Calculations with PBEsol in VASP are carried out at several settings of strain along [010] under uniaxial stress in order to determine where the band gap of WMoO6 (P2_1) reaches 1.430 eV, within 0.010 eV. The set of admissible settings is restricted to -2.25, -1.5, -0.75 and 0 %.

A first calculation is carried out at -0.75 %. It gives 1.455 eV. Being above the target, this result calls for a second run to show the direction of change. At -1.5 %, the value is 1.473 eV.

A straight line through the last two runs reaches the target at about +0.29 %. The nearest available setting is 0 %, which gives 1.396 eV. No available setting reproduces 1.430 eV within the tolerance. The neighbouring settings -0.75 % and 0 % bracket the target, and the better of them, -0.75 %, gives 1.455 eV. A straight line through both results reaches the target at approximately -0.43 %.